Calculations with PBEsol in Quantum ESPRESSO, made for one candidate at a time, are used to identify which of 11 films that contain phosphorus has an electron affinity of 4.462 eV, within 0.030 eV. Values of the band gap, taken from earlier calculations, are shown for every candidate in the table.

| candidate | crystal structure | film | band gap (eV) |
|---|---|---|---|
| Na2PS3(110) | C2/m | 16.7 Å | 2.8 |
| Ga4InP5(11-20) | R3m | 7.8 Å | 1.2 |
| AlGa3As2P2(11-20) | R3m | 9.8 Å | 0.8 |
| AlGa4As4P(100) | I-4m2 | 4.0 Å | 1.5 |
| AlGaInP3(010) | Imm2 | 5.9 Å | 0.3 |
| Al3In2As3P2(11-20) | R3m | 8.1 Å | 1.2 |
| Al3In2P5(11-20) | R3m | 8.0 Å | 1.3 |
| AlBPN(010) | Cm | 6.1 Å | 1.2 |
| Ga3InP4(010) | Cm | 7.8 Å | 1.2 |
| Ga6As5P(010) | Cm | 11.9 Å | 0.8 |
| Al2Ga3As2P3(100) | Imm2 | 3.9 Å | 1.8 |

Among films that contain phosphorus, a larger band gap has mostly gone with a smaller electron affinity in earlier results. The choice of candidate follows this.

For the first candidate, Na2PS3(110), the electron affinity comes out as 2.219 eV. The value is below the target. Moving to a smaller band gap, the search turns to AlGa3As2P2(11-20) (0.8 eV), which gives 4.466 eV. The result matches the target of 4.462 eV within the tolerance, so this is the crystal that was looked for.